Pressure as a handle on the band gap of Ba2CdWO6 (Fm-3m)

The goal is to find the pressure at which the band gap for Ba2CdWO6 (Fm-3m) comes to 2.87 eV, within 0.01 eV. I ran PBEsol calculations in VASP at several settings. We can only run at 0, 3, 6 and 12 GPa, which means the closest match among those is the best we can report.

Starting at 0 GPa, the result is 3.04 eV. That first value was too high, and because it came from the setting at the edge of the range, there's just one direction left to try. 3 GPa came next and gave 3.00 eV. Drawing a straight line through the last two results puts the target at roughly 12.7 GPa. The closest available setting, 12 GPa, gives 2.87 eV. Good enough, as it's inside the tolerance, and the search ends there.